# The degree of spin polarisation near the Fermi level of crystals with the rock-salt structure and the search for a target value

For 11 crystals with the rock-salt structure, a degree of spin polarisation near the Fermi level of 20.55 % is sought, within 3.00 %. One candidate at a time is calculated, using PBE in FLEUR. Relaxation of the structures was done beforehand, with PBEsol.

The table below gives the known mean atomic mass of every candidate.

| candidate | mean atomic mass (u) |
|---|---|
| TmP | 100.0 |
| MnAs | 64.9 |
| MnN | 34.5 |
| HoSb | 143.3 |
| VSe | 65.0 |
| CoO | 37.5 |
| MnSe | 67.0 |
| TmAs | 121.9 |
| GdAs | 116.1 |
| GdN | 85.6 |
| HoP | 98.0 |

For crystals with the rock-salt structure, earlier results indicate that mean atomic mass and degree of spin polarisation near the Fermi level mostly rise together. The candidates are chosen with this in mind.

The first choice is TmP, with a result of 91.82 %.

The value is too high. The next candidate, MnN, has a lower mean atomic mass (34.5 u). For it, 20.40 % is obtained.

With this crystal, the search is complete after two runs.